This record asks which of 10 crystals of two elements has an effective hole mass of 0.39 mₑ, to within 0.07 mₑ. The effective hole mass is calculated for one candidate at a time with TASK in VASP 6.6.1. The calculations use structures previously relaxed with a different method, HSE06.

The candidates and their minimum direct gaps, as obtained in earlier calculations, are as follows:

| candidate | minimum direct gap (eV) |
|---|---|
| HfS2 (Pca2_1) | 2.27 |
| MgSe (wurtzite) | 5.06 |
| SiC (P6_3mc) | 4.16 |
| PbTe (rock salt) | 1.73 |
| HfO2 (Pca2_1) | 6.02 |
| BaO2 (I4/mmm) | 3.82 |
| CaF2 (fluorite) | 10.46 |
| ZnTe (P6_422) | 1.53 |
| HfSe2 (Pca2_1) | 1.96 |
| BeSe (zinc blende) | 6.36 |

Earlier work on crystals of two elements suggests that their minimum direct gaps and effective hole masses mostly rise together, a larger minimum direct gap going with a larger effective hole mass. That guided the selection here. The search begins with HfO2, whose effective hole mass comes out at 1.95 mₑ. As the result exceeds the target, the next candidate has a smaller minimum direct gap. PbTe (1.73 eV) yields 0.14 mₑ. Draw a straight line through the last two results. It reaches the target near a minimum direct gap of 2.32 eV. The closest remaining candidate is HfS2 (2.27 eV), and it gives 0.41 mₑ. The search ends with this crystal, whose result is within the tolerance.